## Finding the right pressure for a chosen volume per atom in NaLiNb2O6 (R3)

At which pressure does the volume per atom of NaLiNb2O6 (R3) reach 11.12 Å³, within 0.03 Å³? Calculations with PBEsol in VASP can answer this. Runs were possible at a fixed set of settings only. These were 0, 2, 4 and 8 GPa.

The first run is at 0 GPa. It gives 11.34 Å³.

It is known that pressure lowers the volume per atom. With the value too high, the search turns to 2 GPa. The result there is 11.14 Å³.

This is close enough to the target of 11.12 Å³. The search stops after two runs.